Using HSE06@PBE in GPAW 26.7.0, we search for the biaxial strain in the (001) plane at which the minimum direct gap of SiSn3O8 (Immm) comes to 3.255 eV, allowing a deviation of 0.020 eV. We take the crystal structures from relaxations carried out beforehand with PBEsol. We can run the calculation only at 0, +0.75, +1.5 and +2.25 %.

A first calculation at +1.5 % returns 2.972 eV. We are below the target but cannot yet tell which way to move, so we calculate at +2.25 % as well. This gives 2.825 eV.

A straight line through the last two runs reaches the target at about +0.06 %. The nearest available setting is 0 %, and it gives 3.268 eV. With this value inside the tolerance, the search stops. It takes three runs in all.